# A hunt through point defects in crystals that contain cadmium for a given maximum gap near the Fermi level

We look among 12 point defects in crystals that contain cadmium for a maximum gap near the Fermi level of 0.321 eV, within 0.070 eV. The maximum gap near the Fermi level is computed for a single candidate at a time, using PBE in Quantum ESPRESSO 7.5.

Past calculations have worked out the distance to the site's neighbours for each of these crystals. The table below collects them.

```
candidate    crystal structure                      defect  mean distance to neighbours (Å)
Cd6SeS5                   P3m1  Bi-doped, cell of 36 atoms                             2.82
CdPtF6                     R-3  In-doped, cell of 32 atoms                             2.13
CdS                   wurtzite                    5.56% Br                             2.91
ZnCdSeS                   P3m1                    11.1% Sb                             2.76
BaCdSbF                 P4/nmm                    12.5% Te                             3.08
Cd4Te3Se                  P3m1   S-doped, cell of 32 atoms                             2.63
CdAl2O4                 spinel  Cu-doped, cell of 28 atoms                             2.01
Mg3Zn2CdO6                P3m1  Al-doped, cell of 36 atoms                             1.82
CdTe               zinc blende  Cl-doped, cell of 32 atoms                             2.92
Mg2BeCd2Te5                R3m   S-doped, cell of 30 atoms                             2.52
CdSiO3                     R32  Li-doped, cell of 40 atoms                             1.90
Zn3CdS4                  P-43m  Hg-doped, cell of 32 atoms                             2.57
```

Earlier results for point defects in crystals that contain cadmium show a pattern. Those with a larger distance to the site's neighbours mostly have a smaller maximum gap near the Fermi level. This guides the choice of the next candidate.

1. In-doped CdPtF6 comes first. It gives 1.046 eV.
2. To bring the value down, we need a larger distance to the site's neighbours. ZnCdSeS with 11.1% Sb has 2.76 Å and gives 0.823 eV.
3. The result is above the target. We turn to a crystal with a larger distance to the site's neighbours: BaCdSbF with 12.5% Te, at 3.08 Å. Its result is 0.265 eV.

This crystal is the one that was sought, and the search stops.